The search varies the pressure until the minimum direct gap of Ba2MgB6O12 (R-3) matches 5.87 eV within 0.02 eV, using PBE in Quantum ESPRESSO. Runs are possible at 0, 1.5, 3 and 4.5 GPa only.

Starting at 0 GPa, the calculation gives 5.54 eV.

The opening run takes the outermost setting and falls short of the target. No setting lies further out, so the next candidate is 3 GPa. It gives 5.86 eV.

The value falls within the tolerance of the target, which ends the search.